### Selecting a crystal by minimum direct gap from crystals that contain bismuth

The task is to find, among 8 crystals that contain bismuth, one with a minimum direct gap of 3.30 eV within 0.07 eV. Candidates are calculated one by one with LDA in SIESTA 5.4.2. Before these calculations, the structures had been relaxed with HSE06. The table lists the known mean atomic mass of every candidate.

```
candidate          mean atomic mass (u)
Si2Bi2O7 (Fd-3m)                  53.28
Pb2Bi2O7 (Fd-3m)                  85.85
Ca8Bi3PO2 (Amm2)                  72.18
Ca8Bi3SbO2 (Amm2)                 78.67
Ca8Bi3AsO2 (Amm2)                 75.32
Sn2Bi2O7 (Fd-3m)                  69.76
Ge2Bi2O7 (Fd-3m)                  61.38
Ba2TaBiO6 (C2/m)                  76.06
```

Among crystals that contain bismuth, a higher mean atomic mass has mostly gone with a smaller minimum direct gap in earlier results, and the search uses this as a guide.

The calculation for Ca8Bi3PO2 comes first and yields 1.22 eV.

The result is too low. A crystal with a lower mean atomic mass follows, Si2Bi2O7 at 53.28 u, and gives 3.32 eV.

Its result meets the target of 3.30 eV within the tolerance, and the search among the crystals ends.